## A target maximum zone-centre phonon frequency without LO shift among crystals that contain tellurium

This part records a search among 11 crystals that contain tellurium for a maximum zone-centre phonon frequency without LO shift of 252 cm⁻¹, within 7 cm⁻¹. Each candidate was calculated on its own with PET-OMat-S in UPET.

For all candidates the mean atomic mass was known beforehand, as listed here.

| candidate | mean atomic mass (u) |
|---|---|
| Ga2In2Te5S (Cm) | 103.91 |
| LiYTe2 (R3m) | 87.76 |
| Cd6TeSe3S2 (P2) | 91.92 |
| Mg4TeSe3 (P-43m) | 57.72 |
| InCuTe2 (R-3m) | 108.39 |
| GeTeO4 (Cmmm) | 44.04 |
| FeTeS (Pmn2_1) | 71.83 |
| Mg3PtTe2Se2 (Pmmm) | 85.14 |
| AlAgTe2 (Pm) | 97.51 |
| MnCdTeSe (P3m1) | 93.48 |
| Zn5Te4S (R3m) | 86.94 |

Among crystals that contain tellurium, the earlier calculations mostly pair a higher mean atomic mass with a lower maximum zone-centre phonon frequency without LO shift. I applied this rule only to crystals that contain tellurium when choosing the next candidate.

First I calculated InCuTe2 and got 128 cm⁻¹. The value lies below the target, so I went on to LiYTe2, whose mean atomic mass is lower (87.76 u). It gave 261 cm⁻¹. Too high. I picked Cd6TeSe3S2 next, with a higher mean atomic mass of 91.92 u, and obtained 252 cm⁻¹. This crystal is the one I was looking for, so the search ends here.